Band gap among crystals that contain gallium

Given 10 crystals that contain gallium, we look for one whose band gap equals 0.42 eV within 0.10 eV, calculating candidates one by one with PBE in GPAW 26.7.0. Structural relaxation was carried out separately, with PBEsol, prior to these calculations. Each candidate's mean atomic mass, known in advance, is given below.

| candidate | structure | mean atomic mass (u) |
|---|---|---|
| GaInAs2 | P-4m2 | 84 |
| GaIn2AsP2 | I-4m2 | 73 |
| La2ScGaO6 | P4/mmm | 49 |
| NbGa2Ni9 | P4/mmm | 63 |
| GaTlAsP | R3m | 95 |
| Al3GaO6 | Cm | 25 |
| Al2GaIn3Sb6 | P3m1 | 100 |
| Ta3V3GaGe | R3 | 105 |
| Al2GaInO6 | P-6m2 | 33 |
| AlGa3P4 | I-42m | 45 |

In earlier results for crystals that contain gallium, crystals with a higher mean atomic mass mostly have a smaller band gap. This rule, which applies to crystals that contain gallium, directs the search. The first run concerns La2ScGaO6 and gives 2.94 eV. The result exceeds the target. We therefore choose Al2GaIn3Sb6, whose mean atomic mass is higher (100 u), and obtain 0.00 eV. Linear estimate from the last two points: a mean atomic mass of about 93 u. The closest remaining candidate is GaTlAsP, at 95 u, which gives 0.00 eV. The result falls short of the target. We therefore choose GaInAs2, whose mean atomic mass is lower (84 u), and obtain 0.00 eV. This is too low, so a crystal with a lower mean atomic mass is tried next: GaIn2AsP2, whose mean atomic mass is 73 u. It gives 0.48 eV. GaIn2AsP2 meets the target with 0.48 eV. The search took five runs.